Using LDA in ABINIT, we compute the band gap of 12 crystals of space group P-4m2 one by one until a candidate reaches 2.015 eV within 0.080 eV.

Earlier calculations provide the volume per atom of each candidate, listed in the following table.

| candidate | volume per atom (Å³) |
|---|---|
| Li2AlGaC2 | 9.53 |
| Si7Sn | 21.12 |
| GeSnPb2 | 33.70 |
| ScAlN2 | 11.94 |
| AlBN2 | 7.85 |
| GaInAs2 | 24.57 |
| GaInSb2 | 30.52 |
| Zn2TeS | 22.54 |
| Si7Ge | 19.88 |
| GaAlSb2 | 28.03 |
| In2SbAs | 30.33 |
| YGaN2 | 14.06 |

The choice of candidates follows a trend seen in earlier results for crystals of space group P-4m2. In these, a larger volume per atom usually comes with a smaller band gap. Our first calculation, for Si7Ge, gives 0.395 eV. A smaller volume per atom should raise the result, so we calculate AlBN2, with 7.85 Å³, and find 3.026 eV. A linear estimate from the last two results places the target near a volume per atom of 12.47 Å³. The nearest remaining candidate, ScAlN2 with 11.94 Å³, yields 2.018 eV. This crystal fulfils the criterion, which concludes the search.